For TiSi (Cmmm), we want a density of 4.379 g/cm³ (within 0.008 g/cm³) and ask which biaxial strain in the (001) plane gives it. Calculations with PBEsol in VASP were used to find out. The calculations could be done at 0, +0.75, +1.5 and +2.25 % only.

We started at 0 % and got 4.474 g/cm³. Our current value is too high. From physics we expect that stretching a crystal usually lowers its density. Following that, we chose +0.75 %, and it gave 4.434 g/cm³.

A linear estimate based on the last two runs gives about +1.78 %. We ran +1.5 %, as close to that as possible, and obtained 4.393 g/cm³. We moved in the right direction, just not far enough. Going on to +2.25 % gives 4.354 g/cm³. In the end no setting worked. The settings +1.5 % and +2.25 % are neighbours, and 4.379 g/cm³ falls between their results, yet both miss the tolerance. The nearest is +1.5 %, giving 4.393 g/cm³, and a linear interpolation puts the target at roughly +1.77 %.